### Looking for a target Debye temperature among crystals that contain gallium

Using r2SCAN in the unnamed code, we calculate the Debye temperature of 16 crystals that contain gallium one by one until one comes within 30.00 K of 529.88 K.

From previous calculations, we already know the volume per atom of every candidate. They are listed below.

| candidate | volume per atom (Å³) |
|---|---|
| Ga6SbAs5 (P3m1) | 23.727 |
| LiGa2 (fluorite) | 17.061 |
| Ga2AsP (P-4m2) | 21.456 |
| Ga3AlN4 (R-3m) | 9.092 |
| AlGa3P4 (P-4m2) | 20.336 |
| Al2Ga2SbAs2P (P2) | 23.675 |
| AlGaInSb3 (Cm) | 31.028 |
| GaIn3As2P2 (Pm) | 25.576 |
| AlGaO3 (R3c) | 9.039 |
| TaGaO4 (I4_1/amd) | 11.027 |
| Ga2CuPSe2 (I-4m2) | 21.271 |
| ZnGaAu (half-Heusler) | 18.387 |
| AlGa2In3N6 (P31m) | 13.268 |
| Cr2Ga (I4/mmm) | 12.253 |
| Al2GaInB2Sb6 (C2) | 26.212 |
| Al3GaCo4 (Im-3m) | 11.310 |

In earlier results for crystals that contain gallium, the crystals with a lower Debye temperature were mostly the ones with a larger volume per atom, so we use the volume per atom to guide the search.

First up is AlGaInSb3, with a Debye temperature of 251.35 K. To bring the value up, we choose a crystal with a smaller volume per atom, namely Ga2CuPSe2 (21.271 Å³). The result is 328.21 K. The result is below the target, so we move to a smaller volume per atom and try AlGa2In3N6, at 13.268 Å³. It gives 493.92 K. From the last two results, a straight line suggests a volume per atom of about 11.531 Å³. Among the remaining crystals, Al3GaCo4 with 11.310 Å³ is closest. It gives 619.90 K. A linear estimate from the last two results points to a volume per atom of roughly 12.709 Å³. The closest remaining candidate is Cr2Ga, at 12.253 Å³, which gives 542.01 K. So this crystal matches within the tolerance, and the search stops here.